**Crystals that contain indium screened by bulk modulus**

We seek, among 8 crystals that contain indium, one whose bulk modulus is 56.3 GPa within 6.0 GPa, calculating the bulk modulus of one candidate at a time with PBE in VASP 6.6.1. Earlier calculations give the following values of formation energy for the candidates.

```
candidate  structure  formation energy (eV/atom)
Sc5InN6         Cmmm                       -1.51
GaIn3Sb4          Cm                       -0.12
Sc5InN6         C2/m                       -1.52
GaIn2Sb3        P3m1                       -0.12
LiInO2          R-3m                       -1.72
Ga2InAs3      P6_3mc                       -0.28
AlGaIn2O6      P-6m2                       -1.99
MgIn2O4       spinel                       -1.89
```

Among crystals that contain indium, a higher formation energy has mostly gone with a lower bulk modulus in earlier results. The choice of candidate follows this trend.

First, GaIn2Sb3. Result: 38.5 GPa.

Too low. Next candidate, lower in formation energy: Ga2InAs3 (-0.28 eV/atom), with 54.6 GPa.

The result matches the target 56.3 GPa, so this is the crystal looked for. The search stops after two runs.